Locating a target minimum direct gap within a set of crystals of two elements

We sought which of 10 crystals of two elements has a minimum direct gap of 6.68 eV, within 0.20 eV, calculating the minimum direct gap one candidate at a time with LDA in VASP. Table entries below give the volume per atom of each candidate as known from earlier calculations.

| candidate | structure | volume per atom (Å³) |
|---|---|---|
| BaCl2 | fluorite | 30.658 |
| CO2 | P4_12_12 | 7.321 |
| CaF2 | fluorite | 12.533 |
| SiO2 | P4_2/mnm | 7.720 |
| MoO3 | Pna2_1 | 12.891 |
| MgS | zinc blende | 21.944 |
| GeSe2 | P3_221 | 25.045 |
| CdSe | zinc blende | 27.335 |
| AlN | wurtzite | 10.272 |
| ZrO2 | Pca2_1 | 11.007 |

Earlier results for crystals of two elements show that those with a larger volume per atom mostly have a smaller minimum direct gap. This guides the choice among the candidates.

The first candidate is BaCl2, with a calculated minimum direct gap of 5.29 eV. As the result is too low, GeSe2 was taken next because of its smaller volume per atom, 25.045 Å³, and it gives 1.01 eV. This result for GeSe2 goes against the rule of thumb, moving away from the target, and so the volume per atom cannot be all that matters. Being too low, this led us to a candidate with a smaller volume per atom, namely CO2 (7.321 Å³), for which the calculation gives 6.60 eV. This crystal is therefore the one that was looked for, and the search ends after three runs.